At which strain along [11-20] under uniaxial stress does Al4AsP3 (R3m) reach a uniaxial stress of -0.6 GPa, within 0.1 GPa? We answer that by running PBEsol calculations in VASP. The runs are limited to -1, -0.5, +0.5 and +1 %, with nothing in between.

Starting at +0.5 %, we get 0.6 GPa. The value so far is too high, and we know that more stretching needs more tensile stress. That points us to -1 %, which gives -1.2 GPa. A linear estimate based on the last two runs says about -0.50 %. The nearest setting we have is -0.5 %, giving -0.6 GPa. This is close enough to -0.6 GPa, within the tolerance, so the search is done after three runs.